Tuning the mean nearest-neighbour distance of Na2Sb2TeSe3 (Pm) by biaxial strain in the (001) plane

The aim is to find the biaxial strain in the (001) plane that brings the mean nearest-neighbour distance of Na2Sb2TeSe3 (Pm) to 2.929 Å within 0.001 Å, using PET-OMat-S calculations performed in UPET 0.3.1. The available runs are restricted to the settings -3, -2, -1 and 0 %.

At 0 %, the first run yields 2.935 Å. As the current value is too high and stretching a crystal usually moves its atoms apart, the search moves to −2 %. The result there is 2.923 Å. A linear estimate from the last two runs places the target near −1.0 %. The closest setting available, −1 %, yields 2.930 Å. The value is within the tolerance of the target, so the search stops here, after three runs in total.